We look for the biaxial strain in the (001) plane at which PbTiO3 (P4mm) has a maximum zone-centre phonon frequency without LO shift of 752 cm⁻¹ (to within 3 cm⁻¹), using r2SCAN in the unnamed plane-wave code. Runs can be performed at -2, -1, 0, +1 and +2 %, but not at any intermediate setting.

At 0 %, the first result is 742 cm⁻¹. The value is below the target. A second run at -2 % is needed to find the direction, and gives 761 cm⁻¹. By a linear estimate the target lies near -1.1 %. The nearest setting we can use is -1 %, which gives 754 cm⁻¹. This matches the target of 752 cm⁻¹ within the tolerance, so the search ends.